This report follows a search among 8 crystals that contain aluminium. The target is a volume per atom of 26.18 Å³ within 0.50 Å³, and we calculate each candidate with PBE in the unnamed plane-wave code. Each candidate comes with a known mean atomic mass, listed below.

```
candidate	structure	mean atomic mass (u)
AlCoCuAs	Pmn2_1	56.1
NaAlO2	P4_12_12	20.5
Li3Al2Pd3	Pmm2	49.3
Sc7AlN8	C2/m	28.4
AlGa2In3Sb6	Cm	103.5
Zn2Al5	C2/m	38.0
Al3Ga2Sb2As3	R3m	68.9
Ba2TaAlO6	P4/mmm	57.9
```

The choice follows a trend from earlier results for crystals that contain aluminium: where the mean atomic mass is higher, the volume per atom is mostly larger.

First we calculate NaAlO2 and obtain 12.92 Å³. Too low. We therefore turn to Ba2TaAlO6, whose mean atomic mass is higher at 57.9 u, and obtain 13.15 Å³. We are below the target and move to a higher mean atomic mass: AlGa2In3Sb6, at 103.5 u, yields 33.17 Å³. To bring the value down, we take Al3Ga2Sb2As3, a crystal with a lower mean atomic mass of 68.9 u. The result is 26.13 Å³. This crystal is the one the search looks for, so it ends here.